Which of 8 crystals with the zinc-blende structure has a density of 4.20 g/cm³, within 0.05 g/cm³? The density is calculated for one candidate at a time, with PBEsol0 in the unnamed code.

The mean atomic mass is known for all candidates. It is listed below.

| candidate | mean atomic mass (u) |
|---|---|
| ZnSe | 72 |
| HgS | 116 |
| GaP | 50 |
| ZnS | 49 |
| GaAs | 72 |
| BeTe | 68 |
| InP | 73 |
| SiC | 20 |

We choose candidates using a trend in earlier results for crystals with the zinc-blende structure. In these, the density is mostly higher when the mean atomic mass is higher.

The search begins with BeTe. Its density is 5.15 g/cm³.

This is too high, so the next candidate has a lower mean atomic mass: ZnS, with 49 u. It gives 4.20 g/cm³.

This matches the target of 4.20 g/cm³. The search stops with this crystal.